We determine the biaxial strain in the (010) plane at which TiWO4 (Cmmm) has a density of states near the Fermi level of 0.609 states/eV per atom. The tolerance is 0.005 states/eV per atom. Calculations use PBEsol as implemented in GPAW. Calculations are available only at 0, +1, +2 and +3 %.

The initial setting is 0 %. It yields 0.586 states/eV per atom.

Starting from the end of the range gives a value that falls short of the target. All remaining settings lie on one side. The next choice is +2 %, giving 0.642 states/eV per atom.

A linear estimate from the last two runs points to about +0.8 %. We run the closest available setting, +1 %. This yields 0.611 states/eV per atom.

The result 0.611 states/eV per atom at +1 % lies within the tolerance. The search ends after three runs.